Lattice parameter c of Al7Cu (C2/m) as a function of pressure

For Al7Cu (C2/m), the pressure is to be found at which the lattice parameter c equals 4.76 Å to within 0.01 Å. The question is answered by calculations with EAM, using LAMMPS. No settings other than 0, 1.5, 3 and 6 GPa were considered in the calculations.

The search is started at 0 GPa, where 4.83 Å is obtained. The next run used 3 GPa, which gave 4.79 Å. This setting was chosen on the side indicated by physics, since pressure usually shortens the lattice parameters and the preceding value was too high. The last two runs, joined by a straight line, place the target at about 5.3 GPa. At 6 GPa, the nearest setting available, 4.76 Å is obtained. The search ends at 6 GPa, where 4.76 Å meets the target. Three runs were needed.